Strain along [100] under uniaxial stress as a control on the transverse strain of ScInN2 (Pm)

The task was to find the strain along [100] under uniaxial stress that brought the transverse strain of ScInN2 (Pm) to -0.710 %, within 0.070 %. Calculations were done with PBEsol in VASP 6.6.1. Runs were possible only at -3, -1.5, +1.5 and +3 %.

The first run, at -3 %, gave 0.775 %.

Because a crystal that is stretched in one direction usually shrinks across it, and the value so far was too high, we moved to -1.5 %. It gave 0.371 %.

A linear estimate from the last two runs put the target near +2.5 %, so we ran at +3 %, the closest setting available. It gave -0.663 %.

It was within the tolerance, so the search stopped there.